Question: which of these 9 crystals that contain lead reaches a minimum direct gap of 1.1 eV, within 0.1 eV? We answer it with revTPSS in VASP 6.6.1, one candidate per run. We did not relax the structures with the same method. The relaxation was done before, with PBEsol.

The table below lists the known mean atomic mass of each candidate.

| candidate | structure | mean atomic mass (u) |
|---|---|---|
| NbAlPb2O6 | P4/mmm | 63.0 |
| CaSnPbCl6 | P312 | 64.3 |
| Hg4Pb4SeS7 | Cm | 120.9 |
| ZnPb3Se4 | P3m1 | 125.4 |
| Li2SiPbO4 | P3_121 | 39.1 |
| Cd4Pb4SeS7 | Cm | 98.9 |
| ZrTiPb2O6 | Amm2 | 64.9 |
| Sr2HfPbO6 | I4/m | 65.7 |
| MoPbO4 | I4_1/a | 61.2 |

Earlier results for crystals that contain lead show a pattern. Those with a higher mean atomic mass mostly have a smaller minimum direct gap. This guides our choice.

1. The search begins with ZrTiPb2O6, which gives 2.2 eV.
2. The value is above the target. So the next crystal should have a higher mean atomic mass. Cd4Pb4SeS7 has 98.9 u, and it gives 1.8 eV.
3. The result is too high. Next comes a crystal with a higher mean atomic mass. We take Hg4Pb4SeS7 (120.9 u) and get 1.2 eV.

The search ends here, after three runs. This is the crystal we looked for.